We look for a crystal among 9 crystals that contain arsenic whose effective hole mass is 0.12 mₑ, to within 0.01 mₑ. Each candidate is calculated in turn, using PBEsol in the unnamed plane-wave code. Earlier calculations give the minimum direct gap for every candidate. The following table lists them.

```
candidate           minimum direct gap (eV)
AlAs (zinc blende)                    1.905
Al2Ga2As3P (P-4m2)                    1.125
Al3AsP2 (P-4m2)                       1.344
In5AsP4 (Imm2)                        0.330
Al4GaAs5 (Cm)                         1.563
Rb3As5O9 (P31m)                       3.063
Al3In5As4P4 (Cm)                      0.637
GaIn2AsP2 (Cc)                        0.495
AlIn2As2P (Cm)                        0.618
```

Earlier results indicate a rule for crystals that contain arsenic. Those with a larger minimum direct gap mostly show a larger effective hole mass. The search relies on this rule. We start with Al3AsP2. The calculation gives 0.32 mₑ. The value is above the target. The next candidate needs a smaller minimum direct gap. Al3In5As4P4 has 0.637 eV and gives 0.14 mₑ. A straight line through the last two results puts the target at a minimum direct gap of about 0.558 eV. Of the crystals left, AlIn2As2P comes nearest with 0.618 eV, and it gives 0.12 mₑ. The tolerance is met by this crystal. The search took three runs in total.